# MgFeO3 (R-3): finding the right biaxial strain in the (0001) plane for a target volume per atom

Here's the question. At what biaxial strain in the (0001) plane does the volume per atom of MgFeO3 (R-3) reach 9.89 Å³, within 0.03 Å³? We answer it with PBE calculations in VASP. Runs are possible at 0, +1.5, +3 and +4.5 %. That's the full list.

Let's begin at 0 %. We get 9.71 Å³. Our value is too low. Because stretching a crystal usually gives it more volume, the next step is +1.5 %. It gives 9.89 Å³. Close enough to 9.89 Å³. We can stop.